The question is which of 10 crystals that contain zinc reaches a minimum direct gap of 1.627 eV within 0.050 eV. Calculations with PBEsol in Elk address one candidate at a time. All crystal structures come from a prior relaxation with PBE. Candidates, with mean atomic mass as already known:

<table>
<tr><th>candidate</th><th>structure</th><th>mean atomic mass (u)</th></tr>
<tr><td>ZnTe</td><td>P6_422</td><td>96.49</td></tr>
<tr><td>Zn3Te2Se</td><td>P3m1</td><td>88.39</td></tr>
<tr><td>ZnCd3Te4</td><td>P-43m</td><td>114.13</td></tr>
<tr><td>ZnPbCl6</td><td>R-3</td><td>60.66</td></tr>
<tr><td>CdZnS2</td><td>R3m</td><td>60.48</td></tr>
<tr><td>ZnS</td><td>wurtzite</td><td>48.72</td></tr>
<tr><td>Zn2SeS</td><td>P3m1</td><td>60.45</td></tr>
<tr><td>ZnTe</td><td>zinc blende</td><td>96.49</td></tr>
<tr><td>Zn2GaCuSe4</td><td>I-42m</td><td>72.49</td></tr>
<tr><td>ZnSnCl6</td><td>R-3</td><td>49.60</td></tr>
</table>

Earlier results for crystals that contain zinc show that those with a higher mean atomic mass mostly have a smaller minimum direct gap. This guides the choice of candidates.

Starting with ZnCd3Te4, the calculation gives 0.590 eV. The value is too low. ZnPbCl6, with a lower mean atomic mass of 60.66 u, comes next and gives 0.761 eV. Below target. ZnS, whose mean atomic mass is lower at 48.72 u, gives 1.939 eV. From a straight line through the last two points, the target corresponds to a mean atomic mass of about 51.88 u. ZnSnCl6, at 49.60 u, comes nearest among those left and yields 1.657 eV. This crystal is the one sought. Search complete.